Which of 13 crystals that contain sodium has a density of 3.53 g/cm³, within 0.10 g/cm³? The density is calculated with PBEsol in ABINIT for one candidate at a time.

Already known for each candidate is the mean atomic mass, given in the following table.

```
candidate,mean atomic mass (u)
NaLi7F8 (Fm-3m),13.97
Na3LiAl4O8 (C2),19.49
Na2HgO2 (I4/mmm),55.71
Na2GeO3 (Cmc2_1),27.77
RbNaLi2O2 (Pmn2_1),25.72
NaPbI3 (cubic perovskite),122.18
NaS (P6_3/mmc),27.52
Na2ScCuF6 (Fm-3m),26.85
NaYO2 (P6_3/mmc),35.97
Na2TaNbO6 (R-3),41.58
NaAlO2 (P4_12_12),20.49
Na2VO3 (Cmc2_1),24.15
Na5Mg (P-62m),23.21
```

Since earlier results for crystals that contain sodium show a higher mean atomic mass mostly going with a higher density, the candidates are chosen accordingly. Calculated first, Na2HgO2 gives 6.03 g/cm³. That is too high, so a crystal with a lower mean atomic mass comes next: NaLi7F8, whose mean atomic mass is 13.97 u. It gives 2.69 g/cm³. Taking a straight line through the last two results, a mean atomic mass of about 24.47 u should meet the target. This makes Na2VO3, at 24.15 u, the next choice, and it gives 2.88 g/cm³. Since the result is too low, the next candidate has a higher mean atomic mass. This is NaYO2, at 35.97 u, and it gives 3.58 g/cm³. The crystal thus meets the target within the tolerance, and the search ended.